## Searching among point defects in crystals that contain nitrogen for a given change in volume per atom

We search 8 point defects in crystals that contain nitrogen for a change in volume per atom of 12.50 %, allowing a deviation of 0.50 %. The calculations, one candidate at a time, use r2SCAN in GPAW 26.7.0. The following table shows the distance to the site's neighbours for each candidate, as obtained in earlier calculations.

| candidate | crystal structure | defect | mean distance to neighbours (Å) |
|---|---|---|---|
| Zr3HfN4 | Cmmm | 25% P | 2.5240 |
| ZrHf4NbN6 | P3m1 | 25% Pb | 3.1167 |
| Hf4C3N | Pm-3m | 25% Y | 2.3525 |
| Si5GeN8 | Pm | 6.25% C | 1.8395 |
| Ti2NbN3 | Pmmm | 16.7% C | 2.1367 |
| ZrN | rock salt | 25% C | 2.3061 |
| Ge3N4 | Fd-3m | 12.5% C | 1.9897 |
| Ti3NbN4 | Cmmm | 25% C | 2.1255 |

The choice of candidates is guided by earlier results for point defects in crystals that contain nitrogen, in which a larger distance to the site's neighbours mostly comes with a larger change in volume per atom.

As a first candidate we take Zr3HfN4 with 25% P, which gives 13.53 %. Too high. A crystal with a smaller distance to the site's neighbours should bring us closer, so we try ZrN with 25% C with 2.3061 Å, which gives 2.06 %. A straight line through the last two results puts the target at a distance to the site's neighbours of about 2.5044 Å. Nearest remaining: Hf4C3N with 25% Y (2.3525 Å), which gives 5.76 %. No untried candidate has a distance to the site's neighbours between 2.3525 Å and 2.5240 Å, which is the range that the results so far and the guiding rule point to for the crystal we are after. The search for a crystal meeting the target of 12.50 % therefore finishes after three runs without a match, and the best result remains that of Zr3HfN4 with 25% P, at 13.53 %.